Determination of the biaxial strain in the (100) plane at which NiP2 (C2/c) attains a specified volume per atom

Calculations with MACE-MPA-0+D3(BJ) in MACE 0.3.16 are used to establish the biaxial strain in the (100) plane that gives NiP2 (C2/c) a volume per atom of 14.302 Å³, to within 0.030 Å³. The available settings are restricted to -1.6, -0.8, 0, +0.8 and +1.6 %.

The initial run is carried out at 0 % and gives 14.147 Å³.

The current value being too low, the next setting is taken on the side indicated by the fact that stretching a crystal usually gives it more volume. At +1.6 %, 14.451 Å³ is found.

A straight line through the last two runs reaches the target at about +0.82 %. The nearest available setting, +0.8 %, gives 14.299 Å³.

Agreement with the target within the tolerance is reached, and the search is closed, three runs having been made.